Candidate selection for a required formation energy among crystals that contain chlorine

This memo sets out a search among 13 crystals that contain chlorine for a formation energy of −1.8900 eV/atom within 0.0500 eV/atom, calculating one candidate at a time with PBEsol in Quantum ESPRESSO. Earlier calculations give the following values of volume per atom for the candidates.

\begin{tabular}{lrr}
\hline
candidate & structure & volume per atom (Å³) \\
\hline
ZrAsN2Cl & I-4m2 & 16.31 \\
Li4H3Cl & Pm-3m & 11.22 \\
Cs2SnBr3Cl3 & Fmm2 & 33.06 \\
VCl2 & fluorite & 18.89 \\
Ba2PCl & R-3m & 34.08 \\
Cs3NaCl4 & Pm-3m & 37.87 \\
CsRbNaYCl6 & F-43m & 29.93 \\
NaAgBrCl & R3m & 22.77 \\
Cs2Pb2I3Br2Cl & Fmmm & 43.57 \\
K2HgCl2F2 & I4/mmm & 26.47 \\
Ca6As3BrCl2 & P31m & 29.60 \\
KClO3 & R3m & 16.27 \\
Ba10Br4N5Cl & R-3m & 28.12 \\
\hline
\end{tabular}

In crystals that contain chlorine, earlier calculations show the formation energy tending to be lower when the volume per atom is larger. Candidates are chosen with this in mind.

The first calculation, for K2HgCl2F2, yields −1.7445 eV/atom. Since the value is too high, the search moves to a larger volume per atom and takes Ca6As3BrCl2 (29.60 Å³), which yields −1.6319 eV/atom. The result for Ca6As3BrCl2 moved away from the target, contrary to the rule of thumb, so the volume per atom is not the only factor at work. Being too high, this points towards a larger volume per atom. The candidate Ba2PCl, with a volume per atom of 34.08 Å³, gives −1.7070 eV/atom. The value exceeds the target. We therefore moved to Cs3NaCl4, whose volume per atom is larger at 37.87 Å³, and obtained −1.8954 eV/atom. This is the crystal sought, and the search ends after four runs.